Using SIESTA 5.4.2 with AM05, we search for the biaxial strain in the (11-20) plane at which AgInTe2 (R3m) has a mean nearest-neighbour distance of 2.858 Å, to within 0.002 Å. Runs can be done at -2.4, -1.6, -0.8 and 0 %, but not at any setting in between or beyond.

Our starting point is −0.8 %, which gives 2.869 Å. The value we have is too high, and we know that stretching a crystal usually moves its atoms apart. That points us to −1.6 %. This run gives 2.859 Å. That meets the target of 2.858 Å. The search is complete after two runs.